**Adjusting the biaxial strain in the (001) plane to give ScAlInN3 (Cm) a chosen density**

The question here is at which biaxial strain in the (001) plane the density of ScAlInN3 (Cm) reaches 4.844 g/cm³, within 0.009 g/cm³. Calculations with PET-OMAD-S in UPET answer it. Keep in mind that we can only run the calculations at -3.6, -2.4, -1.2 and 0 %, so the answer has to be one of those settings.

A first run at 0 % gives 4.798 g/cm³. The current result is too low, and stretching a crystal usually lowers its density. Putting those two together, the next setting to try was -1.2 %. It gave 4.850 g/cm³.

This result is within the tolerance, which ends the search. Exactly 4.844 g/cm³ would lie at about -1.06 %, judging by interpolation between the runs.